Locating a crystal of specified mean nearest-neighbour distance among crystals of space group R3m

Which of 13 crystals of space group R3m has a mean nearest-neighbour distance of 2.90 Å, within 0.03 Å? The mean nearest-neighbour distance is calculated for one candidate at a time with LDA in CP2K. The mean atomic mass of each candidate is already known and is listed below.

| candidate | mean atomic mass (u) |
|---|---|
| Si6SnC | 37.4 |
| MgSnAs2 | 73.2 |
| InGe2SbTe5 | 113.3 |
| Cd2SnPb2S5 | 91.8 |
| Cd2SnPb2Te5 | 139.6 |
| Ge2BiSbTe5 | 123.8 |
| GaInTeSe | 97.8 |
| LaZrBr2 | 97.5 |
| MgSnP2 | 51.2 |
| Bi2Te2S | 141.0 |
| MgSnSb2 | 96.6 |
| Mg4TeSe3 | 57.7 |
| Si8Ge5C | 42.8 |

In earlier results for crystals of space group R3m, those with a higher mean atomic mass have mostly shown a larger mean nearest-neighbour distance. The search makes use of this.

The first calculation, for MgSnAs2, yields 2.56 Å. The value lies below the target, so InGe2SbTe5, whose mean atomic mass of 113.3 u is higher, is calculated next, giving 2.89 Å. The result falls within the tolerance of the target, so this is the crystal being sought.